# Search over biaxial strain in the (001) plane for a target density in Li2ZrO3 (C2/c)

For Li2ZrO3 (C2/c), we look for the biaxial strain in the (001) plane that gives a density of 4.108 g/cm³ within 0.006 g/cm³, using MACE-MPA-0 calculations in MACE 0.3.16. The setup permits runs at -1, -0.5, 0, +0.5 and +1 %. No intermediate or further settings enter the calculation.

We start at 0 % and obtain 4.043 g/cm³. The current value is too low. Since stretching a crystal usually lowers its density, the search moves to -0.5 %, which gives 4.075 g/cm³. A linear estimate from the last two runs places the target near -1.02 %. We run at -1 %, the closest setting available, and obtain 4.108 g/cm³. This is close enough to the target of 4.108 g/cm³, and the protocol ends after three runs.